We wanted to find the strain along [0001] under uniaxial stress at which the volume per atom of Li2TaNbO6 (R-3) came to 10.82 Å³, within 0.01 Å³, and answered this with MACE-MPA-0+D3(BJ) calculations in MACE. The available settings were 0, +1.5, +3 and +4.5 %, and no calculations were made between or beyond them.

At 0 %, the first calculation gave 10.78 Å³.

At this stage the value was too low. It is known that stretching a crystal usually gives it more volume. The search therefore continued with +1.5 %, and the result was 10.84 Å³.

We found that the target of 10.82 Å³ fell between the results for 0 % and +1.5 %, which were adjacent settings. Neither was within the tolerance. The best available setting was therefore +1.5 %, with 10.84 Å³, and a straight line between the two results suggested about +1.0 %.